For NaBr (rock salt), the aim is to find the thickness of a film with (110) faces at which the ionisation energy comes to 6.33 eV, within 0.01 eV, using r2SCAN calculations in VASP. Relaxed structures were taken from a prior step with PBEsol. Within this work, runs are possible at 4.2, 8.4, 12.5 and 16.7 Å and at no other settings.

With 12.5 Å as the first setting, the result is 6.26 eV. This is too low, and a single run does not show which way to go, so a second run is made at 4.2 Å. It gives 6.50 eV. Since the results at 4.2 Å and 12.5 Å bracket the target, 8.4 Å is tried next and gives 6.33 eV. Since this result is close enough to the target of 6.33 eV, the search ends.